Among 13 crystals of space group P-3m1 that contain sulfur, the one with a volume per atom of 20.317 Å³, within 0.500 Å³, is sought. Candidates are calculated one after another with PBEsol, using Quantum ESPRESSO 7.5. The mean atomic mass of each candidate is already known and is listed below.

```
candidate  mean atomic mass (u)
SnPb2S3                     105
Pb6SeS5                     124
As3Se2S                      69
Pb2SeS                      131
NaLiS2                       24
Zr2HfS6                      61
Ge6SeS5                      56
Sn6SeS5                      79
La2SO2                       68
La2S3                        75
Nb3CS2                       59
Sn3Se2S                      91
Zn6SeSO4                     47
```

For crystals of space group P-3m1 that contain sulfur, a higher mean atomic mass has in earlier results usually been accompanied by a larger volume per atom. The next candidate was selected accordingly.

1. The search begins with La2SO2, which gives 19.160 Å³.
2. The value falls short of the target. The next candidate therefore has a higher mean atomic mass: La2S3, at 75 u, which gives 25.590 Å³.
3. A linear estimate based on the two most recent results suggests a mean atomic mass near 69 u. Calculated next is As3Se2S, the nearest remaining at 69 u, giving 20.012 Å³.

This crystal is therefore the one sought.